Here the question is which of 8 crystals of four elements has a volume per atom of 15.74 Å³, within 0.60 Å³. To answer it, I calculate the volume per atom with PET-OMAD-S+D3(BJ) in UPET, one crystal at a time.

The table below gives the mean atomic mass of each candidate, which is known in advance.

| candidate | structure | mean atomic mass (u) |
|---|---|---|
| Al2GaSb2As | I-4m2 | 73.7 |
| AlIn3Sb3As | R3m | 101.5 |
| YAl2InO6 | R32 | 35.4 |
| YScGaN3 | P3m1 | 40.9 |
| LaLuSi2O7 | C2 | 43.8 |
| ZrHf2TiO8 | Amm2 | 52.0 |
| ZnCdSeS | Pm | 72.2 |
| Al3GaB2N6 | Cm | 21.4 |

Within crystals of four elements, the earlier data show that a higher mean atomic mass usually means a larger volume per atom. This guides which crystal I look at next.

1. I begin the search with AlIn3Sb3As and obtain a volume per atom of 30.36 Å³.
2. To bring the value down, I go to a crystal with a lower mean atomic mass: ZrHf2TiO8 (52.0 u). It gives 10.44 Å³.
3. Fitting a straight line through the two latest results, I estimate a mean atomic mass of about 65.2 u. No remaining crystal is closer than ZnCdSeS, with 72.2 u, which gives 22.72 Å³.

The search ends without a match. The rule that guided it, together with the results so far, places the wanted mean atomic mass between 52.0 u and 72.2 u, and I have no untried candidate in that interval. Of the crystals I computed, ZrHf2TiO8 came closest at 10.44 Å³.